### Control of density in TiCoSb (half-Heusler) by biaxial strain in the (001) plane

This study identifies, by calculation, the biaxial strain in the (001) plane required for the density of TiCoSb (half-Heusler) to equal 7.709 g/cm³ within 0.020 g/cm³. All runs use WC as implemented in SIESTA. The settings considered here are limited to -1.2, 0, +1.2 and +2.4 %.

Starting at 0 %, we obtain 7.594 g/cm³. The result to date is too low. It is established that stretching a crystal usually lowers its density, so the search continues with -1.2 %, for which a value of 7.720 g/cm³ is obtained. The result agrees with 7.709 g/cm³ to within the tolerance, so the search ends here, after two runs in total.